I now ask what biaxial strain in its plane brings the electron affinity of SnSO4 (single layer) to 3.167 eV, allowing a tolerance of 0.007 eV. To find out, I carried out a series of HSE06@PBE calculations in GPAW. I did not relax the structures with the method used for the properties but beforehand, with PBEsol. Calculations are available only at the following settings: -1, -0.5, 0, +0.5 and +1 %.

At +1 %, the starting point, the result is 3.146 eV.

I began at one end of the range of settings, and the result there was too low. All remaining candidates lie on the opposite side, so the second run uses 0 %. It gives 3.225 eV.

On a linear estimate from the last two runs, the target lies at about +0.73 %. The next run was therefore at +0.5 %, which is as close as the settings allow, and it gives 3.181 eV.

Between +0.5 % and +1 %, which are adjacent among the available settings, the result passes through 3.167 eV, but neither setting gives a value within the tolerance. I therefore report +0.5 % as the closest, with 3.181 eV. Linear interpolation places the target at about +0.70 %.